The aim was to identify, among 11 crystals that contain silicon, a crystal whose mean nearest-neighbour distance is 2.1310 Å to within 0.0300 Å, with each candidate calculated in turn by PBEsol in GPAW.

Each candidate's mean atomic mass, known in advance, is listed below.

```
candidate      structure  mean atomic mass (u)
CoNi3Si8            Cmmm                    38
Si4GeSn2C5            Cm                    40
Si2Ge3SnN8            C2                    36
LaRe3Si2          P6/mmm                   126
Sc3Co2Si3           Cmcm                    42
TiMoSi2            P-6m2                    50
Zr3HfSi4Se2S2       I4mm                    66
SiSnPb2O6            R-3                    66
Si3GeSn2            Imm2                    66
HfTiSiGe            Pmm2                    82
Ta3Si5Ge              C2                    84
```

Since earlier results for crystals that contain silicon show that a higher mean atomic mass mostly goes with a larger mean nearest-neighbour distance, the candidates are chosen with this in mind.

For the first candidate, Sc3Co2Si3, the calculation gives 2.4486 Å.

As the result is too high, Si2Ge3SnN8 was taken next because of its lower mean atomic mass, 36 u, and it gives 1.7871 Å.

As the result is too low, Si4GeSn2C5 was taken next because of its higher mean atomic mass, 40 u, and it gives 1.9774 Å.

The search therefore concludes without finding a suitable crystal. According to the guiding rule and the values obtained so far, the mean atomic mass of the wanted crystal should lie between 40 u and 42 u, but every untried candidate lies outside this window. The nearest value, 1.9774 Å, was found for Si4GeSn2C5.